At which biaxial strain in the (100) plane does the mean nearest-neighbour distance of AuPdBi8 (C222) come to 2.9076 Å, within 0.0008 Å? This was answered with PBEsol calculations in VASP. Runs were possible only at -3, -2, -1 and 0 %.

A first calculation at 0 % returned 2.9165 Å. The value so far was too high. Since stretching a crystal usually moves its atoms apart, the next run used -2 %, which gave 2.9079 Å. The tolerance was met at this point, and the search for 2.9076 Å was complete.